## Searching crystals of four elements for a target effective hole mass

Among 11 crystals of four elements, one with an effective hole mass of 0.393 mₑ to within 0.070 mₑ is sought. Each candidate in turn is calculated with LDA in VASP 6.6.1. The structures entering these calculations are those obtained earlier by relaxation with PBEsol. For each candidate the band gap is already known from earlier work of this kind and appears in the table that follows.

```json
[
  {"candidate": "HfTiPb2O6", "structure": "P4/mmm", "band gap (eV)": 1.6},
  {"candidate": "LaYTa2O8", "structure": "P2", "band gap (eV)": 3.8},
  {"candidate": "KNaLi2Te2", "structure": "Pccm", "band gap (eV)": 2.2},
  {"candidate": "ZnH4SN2", "structure": "P2_1", "band gap (eV)": 3.0},
  {"candidate": "AlGaHgTe4", "structure": "I-4", "band gap (eV)": 1.0},
  {"candidate": "Li4TaNb3O12", "structure": "R3", "band gap (eV)": 3.4},
  {"candidate": "LaYAl2O6", "structure": "I-42m", "band gap (eV)": 3.6},
  {"candidate": "ZnSiCS", "structure": "R3m", "band gap (eV)": 0.8},
  {"candidate": "KLaZr2O6", "structure": "Amm2", "band gap (eV)": 3.2},
  {"candidate": "ScZnInO4", "structure": "R3m", "band gap (eV)": 1.8},
  {"candidate": "BaZr2PbO6", "structure": "Amm2", "band gap (eV)": 3.4}
]
```

The choice of candidates rests on earlier results for crystals of four elements: in these, a larger band gap usually comes with a larger effective hole mass.

AlGaHgTe4 is taken first, with a result of 0.196 mₑ. Since the value is too low, ScZnInO4 is chosen next for its larger band gap of 1.8 eV. It yields 1.920 mₑ. Too high a result calls for a smaller band gap. The choice falls on HfTiPb2O6, whose band gap is 1.6 eV, and it gives 0.426 mₑ. It is thus the crystal that was looked for.